This search looked among 10 crystals of three elements for one with a band gap of 6.7 eV, within 0.2 eV, calculating one candidate after another with mBJ in VASP. The crystal structures had been relaxed with PBEsol beforehand.

The table below lists the known mean atomic mass of each candidate.

| candidate | mean atomic mass (u) |
|---|---|
| SnSiO4 (I-4m2) | 35.13 |
| Hf5SiN8 (R-3m) | 73.76 |
| MgSiSe3 (R-3) | 57.86 |
| SnPbSe2 (P4/mmm) | 120.96 |
| Ge6TeSe5 (Cm) | 79.85 |
| Ge5Sn2Te7 (C2/m) | 106.70 |
| ZrHfO4 (I4_1/a) | 55.62 |
| LiAgS2 (Pnnm) | 44.73 |
| GaInP2 (P-4m2) | 61.62 |
| Si2N2O (Cmc2_1) | 20.04 |

Earlier results for crystals of three elements showed that those with a higher mean atomic mass mostly had a smaller band gap. This guided the choice of candidates. The search began with SnSiO4, which gave 3.9 eV. Since the value fell short of the target, Si2N2O, with its lower mean atomic mass of 20.04 u, was taken next, giving 6.8 eV. This one fell within the tolerance and was taken as the result of the search for 6.7 eV.